### Search over biaxial strain in the (001) plane for a target strain normal to the plane in MnZnTe2 (P-4m2)

We search for the biaxial strain in the (001) plane at which the strain normal to the plane of MnZnTe2 (P-4m2) reaches -0.8 % within 0.2 %, computing each run with PBEsol in VASP 6.6.1. The setup permits runs at -1.5, -0.75, +0.75 and +1.5 %. No intermediate or further settings enter the calculation.

At -0.75 %, the first calculation yields 0.9 %.

The current value is too high. Since a crystal that is stretched in a plane usually gets thinner across it, the search moves to +0.75 %, which gives -0.9 %.

This is close enough to the target of -0.8 %, and the protocol ends after two runs.